For TaNb3CN3 (Pmm2), the strain along [001] under uniaxial stress is sought at which the mean nearest-neighbour distance equals 2.2038 Å within a tolerance of 0.0006 Å. The calculations are done with PBEsol in VASP. Runs are possible at -1, -0.5, 0, +0.5 and +1 %, and at no intermediate or other setting.

The search begins at 0 %, where the result is 2.2101 Å.

With the value too high, the choice of the next setting follows from physics: stretching a crystal usually moves its atoms apart. The run at -1 % gives 2.2041 Å.

This result is acceptable within the tolerance, which ends the search.